## Setting the share of Se replaced by Te to reach a wanted lattice parameter a for BaSe (rock salt)

We want the share of Se replaced by Te that brings the lattice parameter a of BaSe (rock salt) to 6.723 Å, with a tolerance of 0.020 Å. To find it, we run calculations with PET-OMAD-S in UPET 0.3.1 at several settings. For this exercise, a calculation can be done at 0, 25, 50, 75 and 100 %, but not in between or beyond these values.

The first run, at 50 %, gives 6.769 Å.

Since the result is too high and one point says nothing about the trend, we also try 100 %. This gives 6.945 Å.

Since the last step took us further from the target, we go the other way to 25 %. This gives 6.671 Å.

Neither 25 % nor 50 % gives a result within the tolerance, although the target of 6.723 Å lies between them and they are neighbouring settings. The nearer one is 50 %, at 6.769 Å. If we join the two results with a straight line, the target is reached at about 38 %.